**Crystals of space group P-4m2: a search by band gap**

Among 12 crystals of space group P-4m2, which one has a band gap of 1.134 eV, within 0.040 eV? I find out with LDA calculations in Elk 10.4.9, one crystal at a time. I took crystal structures that had already been relaxed with PBEsol.

Below is the mean atomic mass of all candidates, known before the search.

```
candidate,mean atomic mass (u)
ScAlAs2,55.4
Zn2TeS,72.6
Cd2TeS,96.1
InAlSb2,96.3
In2SbP,95.6
NaTiCuN2,32.5
Cd2SeS,84.0
Zr2SiGeS2,57.9
Si5Ge3,44.8
GaInP2,61.6
YTaO4,55.6
Cd2TeSe,107.8
```

In earlier results for crystals of space group P-4m2, the mean atomic mass and the band gap mostly move in opposite directions: a higher mean atomic mass usually means a smaller band gap. I let this guide the search.

I start with Cd2TeS. The calculation gives 0.291 eV. This is too low, so I take a crystal with a lower mean atomic mass next: GaInP2, whose mean atomic mass is 61.6 u. It gives 0.777 eV. The last two results, joined by a straight line, point to a mean atomic mass of about 36.3 u. I pick NaTiCuN2, the nearest remaining candidate with 32.5 u, which gives 1.111 eV. I have found my crystal. NaTiCuN2 comes to 1.111 eV, after three runs in total.